For Fe2NiPt (Pmmm), we search for the biaxial strain in the (010) plane that brings the Fermi velocity to 4.09 ×10⁵ m/s, accepting any result within 0.02 ×10⁵ m/s. All runs use PBEsol in CP2K. Runs are available at -1.6, -0.8, 0, +0.8 and +1.6 % and at no other settings.

At -1.6 %, the starting point, the calculation yields 4.33 ×10⁵ m/s.

With the first run at a limit of the range and its value too high, the remaining choices all lie on one side. The run at 0 % yields 4.22 ×10⁵ m/s.

Drawing a straight line through the last two points puts the target near +1.89 %. We run the closest available setting, +1.6 %, and obtain 3.94 ×10⁵ m/s.

From the last two results, a linear estimate places the target at roughly +0.74 %. The run at +0.8 %, the nearest available setting, yields 4.10 ×10⁵ m/s.

With this result inside the tolerance, we stop after four runs.